## Which of the films that contain phosphorus has the wanted ionisation energy

This entry searches 15 films that contain phosphorus for one with an ionisation energy of 5.38 eV, within 0.02 eV. Each candidate is calculated in turn with LDA in GPAW. Each crystal structure had first been relaxed with PBE, and these calculations build on that.

From earlier calculations, the candidates have the following values of band gap.

| candidate | crystal structure | film | band gap (eV) |
|---|---|---|---|
| In2PN(11-20) | P3m1 | 9.7 Å | 0.29 |
| Ga4SbAsP2(11-20) | – | 8 Å, As at the surface | 1.18 |
| ZnP2(001) | P2_1/c | 11.2 Å | 0.32 |
| Ga2SbP(11-20) | – | 8 Å, Sb at the surface | 1.02 |
| AlP(11-20) | wurtzite | 11.7 Å | 1.85 |
| GaInP2(100) | Pmn2_1 | 8.1 Å | 1.63 |
| AlGa2P3(11-20) | P3m1 | 7.8 Å | 1.25 |
| InP(110) | zinc blende | 6.3 Å | 0.67 |
| GaIn2AsP2(100) | Imm2 | 6.2 Å | 0.60 |
| GaAlP2(11-20) | P3m1 | 9.7 Å | 1.60 |
| CuSi2P3(11-20) | P3m1 | 3.8 Å | 0.82 |
| Al2GaAs2P(100) | Imm2 | 8.0 Å | 1.20 |
| Ga4BiSbP2(11-20) | – | 8 Å, Bi at the surface | 0.93 |
| GaInAsP(11-20) | R3m | 6.2 Å | 0.54 |
| Ga2PN(11-20) | P3m1 | 5.3 Å | 0.88 |

The choice here is guided by earlier results for films that contain phosphorus, where a larger band gap has mostly come with a higher ionisation energy. A first calculation for AlGa2P3(11-20) yields an ionisation energy of 5.70 eV. That is too high, so the next candidate has a smaller band gap: GaIn2AsP2(100), with 0.60 eV. It gives 5.35 eV. Drawing a straight line through the two latest results, the target should lie near a band gap of 0.66 eV. The closest remaining candidate is InP(110) (0.67 eV), which yields 5.38 eV. So this is the crystal in question, and the search stops after three runs.